The runs below seek the strain along [001] under uniaxial stress at which W3MoTe2Se6 (Pmm2) has a mean nearest-neighbour distance of 2.552 Å, within 0.001 Å. All of them were carried out with PBE+D3(BJ) in GPAW. Runs can be carried out at -2, -1, 0, +1 and +2 % and at no other settings.

The search begins at +2 %, where the result is 2.567 Å. The result up to here was too high. Given that stretching a crystal usually moves its atoms apart, the appropriate next setting was 0 %, and it gave 2.563 Å. Moving in the same direction as before, since the previous step fell short, the next run at -1 % yields 2.558 Å. A straight line through the last two runs reaches the target at about -2.2 %. The nearest available setting is -2 %, and the run there gives 2.552 Å. As this lies within the tolerance of the target, the search ended at this point.

All of the runs discussed so far are collected in the following table, in the order in which they were made.

<table>
<tr><th>strain (%)</th><th>mean nearest-neighbour distance (Å)</th></tr>
<tr><td>2</td><td>2.567</td></tr>
<tr><td>0</td><td>2.563</td></tr>
<tr><td>-1</td><td>2.558</td></tr>
<tr><td>-2</td><td>2.552</td></tr>
</table>